# Screening of crystals of space group P3m1 for a target isotopically pure lattice thermal conductivity at 300 K

Which of 11 crystals of space group P3m1 has an isotopically pure lattice thermal conductivity at 300 K of 53.5 W/(m K), within 1.0 W/(m K)? The isotopically pure lattice thermal conductivity at 300 K is calculated with PBEsol in the unnamed plane-wave code, one candidate at a time.

For each candidate, the Debye temperature from earlier calculations is given in the table below.

| candidate | elastic Debye temperature (K) |
|---|---|
| Cd4Te2SeS | 171.8 |
| Ga6Sb2AsP3 | 331.2 |
| Cd2HgS3 | 197.2 |
| AlIn5As2P4 | 280.8 |
| Zn3TeS2 | 292.7 |
| Ga3InSb2As2 | 260.1 |
| Al5InP6 | 457.6 |
| AlGaBiAs | 230.0 |
| AlGaIn4N6 | 436.0 |
| Al3SbAsP | 367.9 |
| Zn5CdSe2S4 | 294.2 |

Earlier results for crystals of space group P3m1 show that a higher Debye temperature mostly goes with a higher isotopically pure lattice thermal conductivity at 300 K. This is used to guide the choice of candidates. For Zn3TeS2, the first candidate, an isotopically pure lattice thermal conductivity at 300 K of 10.5 W/(m K) is calculated. The value falls short of the target. Next, AlGaIn4N6 is chosen for its higher Debye temperature (436.0 K), and 54.1 W/(m K) is obtained. The crystal looked for is thus identified, its result matching the target of 53.5 W/(m K).